Sought: the strain along [0001] under uniaxial stress that gives GaAlN2 (P3m1) a minimum direct gap of 2.612 eV ± 0.010 eV. Method: PBEsol. Program: VASP. Calculations are available only at -1, 0, +1 and +2 %.

The search begins at 0 % with a result of 2.696 eV. Above target, direction unknown. A second run at +1 % gives 2.607 eV. This is within the tolerance of the target, and the search ends. An interpolated estimate of the setting for exactly 2.612 eV is +0.94 %.